Suppose we need a crystal with an ionisation energy of 5.970 eV, within 0.030 eV, and we have 12 films that contain aluminium to choose from. The ionisation energy is calculated with PBE0@PBE in GPAW, one candidate at a time. The geometry of each crystal was taken from a previous relaxation, which used PBE as its method. Earlier calculations have already provided the band gap for every candidate, as shown in the table below.

| candidate | crystal structure | film | band gap (eV) |
|---|---|---|---|
| AlB2P3(110) | Cmc2_1 | 10.3 Å | 2.39 |
| Al2SbP(11-20) | R3m | 4.1 Å | 3.22 |
| Al2SeS(100) | Pmn2_1 | 9.4 Å | 2.43 |
| Al2Ga3As5(100) | Imm2 | 6.1 Å | 1.55 |
| Al3BP4(010) | Cm | 9.3 Å | 2.88 |
| GaAlAs2(100) | C2 | 20.3 Å | 2.26 |
| Al4InN5(10-10) | – | 14 Å, In at the surface | 2.43 |
| AlGa4As5(010) | Cm | 6.1 Å | 1.65 |
| Al2GaP3(010) | Imm2 | 17.5 Å | 2.51 |
| HfAlN2F(11-20) | P-6m2 | 11.6 Å | 2.45 |
| Al2GaInN4(010) | Cm | 4.9 Å | 2.83 |
| GaAlN2(010) | Cm | 6.3 Å | 4.21 |

We can let earlier results guide the search. Among films that contain aluminium, those with a larger band gap have mostly also shown a higher ionisation energy. To get started, we calculate Al2GaInN4(010) and obtain 6.519 eV. Since the result is too high, the next candidate should have a smaller band gap. GaAlAs2(100), at 2.26 eV, gives 5.864 eV. Estimate by straight line: band gap ≈ 2.35 eV. Next AlB2P3(110) (2.39 eV): 5.904 eV. To bring the value up toward the target, we pick a crystal with a larger band gap, namely Al2GaP3(010) with 2.51 eV. It yields 6.348 eV. To bring the value down toward the target, we pick a crystal with a smaller band gap, namely Al2SeS(100) with 2.43 eV. It yields 5.980 eV. This result, 5.980 eV for Al2SeS(100), is close enough to 5.970 eV, so the search is complete after five runs.